Search for a wanted Debye temperature among crystals that contain germanium

The goal is a Debye temperature of 434 K, within 20 K, and the candidates are 11 crystals that contain germanium. Calculations with LDA in VASP 6.6.1 are done for one candidate at a time. From earlier calculations, the mean nearest-neighbour distance is already known for each candidate. The values are as follows.

<table>
<tr><th>candidate</th><th>mean nearest-neighbour distance (Å)</th></tr>
<tr><td>SiGeO4 (Cmmm)</td><td>1.7966</td></tr>
<tr><td>PbGeO3 (cubic perovskite)</td><td>2.0617</td></tr>
<tr><td>BeGeN2 (I-42d)</td><td>1.7830</td></tr>
<tr><td>HfGeO4 (I-4m2)</td><td>1.9132</td></tr>
<tr><td>Cr3Ge2 (P-6m2)</td><td>2.2992</td></tr>
<tr><td>LiAlGe (half-Heusler)</td><td>2.5636</td></tr>
<tr><td>SiGe (wurtzite)</td><td>2.3879</td></tr>
<tr><td>Si2Ge3C (I-4m2)</td><td>2.2177</td></tr>
<tr><td>HfPtGe (half-Heusler)</td><td>2.6265</td></tr>
<tr><td>GeSe (R3m)</td><td>2.6672</td></tr>
<tr><td>SiGe9 (I-4m2)</td><td>2.4205</td></tr>
</table>

Since earlier results for crystals that contain germanium mostly pair a larger mean nearest-neighbour distance with a lower Debye temperature, the mean nearest-neighbour distance of each candidate serves as a guide to its Debye temperature. First, PbGeO3 is calculated, giving 523 K. This is too high, so the next candidate has a larger mean nearest-neighbour distance: Si2Ge3C, whose mean nearest-neighbour distance is 2.2177 Å. It gives 488 K. From the last two results, a straight line reaches the target at a mean nearest-neighbour distance of roughly 2.4584 Å. The remaining candidate closest to this is SiGe9, at 2.4205 Å, and it gives 378 K. A straight line through the last two results puts the target at a mean nearest-neighbour distance of about 2.3173 Å. Of the candidates left, Cr3Ge2 comes nearest, at 2.2992 Å, and it gives 430 K. The result lies within the tolerance, which makes this the crystal the search set out to find.